We have 8 films with (010) faces that contain oxygen and want one with an electron affinity of 4.39 eV, allowing 0.06 eV. Calculations with LAK in VASP are made for one candidate at a time. Before these calculations, the structures were relaxed with a different method, PBEsol. Earlier calculations have already provided the band gap for all candidates. They are collected in the following table.

| candidate | crystal structure | film | band gap (eV) |
|---|---|---|---|
| GeSnO4(010) | Cmmm | 9.8 Å | 1.52 |
| SnSiO4(010) | Cmmm | 12.9 Å | 2.21 |
| SiGeO4(010) | Cmmm | 12.3 Å | 2.98 |
| ZrTiO4(010) | P2/c | 5.1 Å | 4.30 |
| Nb2O5(010) | Pmmn | 19.3 Å | 1.57 |
| Si3GeO8(010) | Immm | 9.0 Å | 3.95 |
| Al2SiGeO7(010) | Cm | 11.8 Å | 3.67 |
| Mg2SnO4(010) | Pbam | 14.7 Å | 3.88 |

Among films with (010) faces that contain oxygen, a larger band gap has mostly gone together with a smaller electron affinity in earlier results, and this guides our choice.

The search opens with GeSnO4(010). Its electron affinity is 5.98 eV. This is too high, so we turn to a crystal with a larger band gap: Al2SiGeO7(010), whose band gap is 3.67 eV. It gives 3.86 eV. By a straight-line estimate, we want a band gap of about 3.13 eV. The remaining candidate closest to this is SiGeO4(010), at 2.98 eV, and it gives 5.19 eV. After three runs, the search ends without a match. Taken together, the results so far and the rule that guided the search place the wanted crystal at a band gap between 2.98 eV and 3.67 eV, yet none of the untried candidates falls in that range. The closest result was that of Al2SiGeO7(010), at 3.86 eV.